We ask at which pressure the elastic constant C12 of AlH3 (R-3c) reaches 8 GPa within 1 GPa, and answer this with PBEsol calculations in VASP. We compute this quantity only at 0, 1.5, 3, 4.5 and 6 GPa.

Starting at 0 GPa, we obtain a value of -9 GPa. Because the first run sits at an extreme setting and its value falls short of the target, every remaining candidate lies on one side. The next run uses 1.5 GPa and yields -3 GPa.

The straight line through the two most recent points crosses the target at roughly 4.2 GPa. Running at 4.5 GPa, as close as the settings allow, gives 8 GPa. With this value inside the tolerance around the target of 8 GPa, the search concludes.

The complete set of runs, in the order we ran them, is as follows.

| pressure (GPa) | C12 (GPa) |
|---|---|
| 0 | -9 |
| 1.5 | -3 |
| 4.5 | 8 |